# Tuning the lattice parameter b of HfSO5 (Pnma) by share of S replaced by Te

At which share of S replaced by Te the lattice parameter b of HfSO5 (Pnma) reaches 5.553 Å, within 0.020 Å, is determined below by a series of SevenNet-l3i5 calculations in SevenNet 0.13.0. The available runs are restricted to the settings 0, 25, 50, 75 and 100 %.

The initial run is made at 25 % and gives 5.648 Å.

This is above the target, and a single run does not show in which direction to move. A second run is therefore made at 0 %. It gives 5.540 Å.

The value is within the tolerance of the target, so the search stops here, after two runs in total.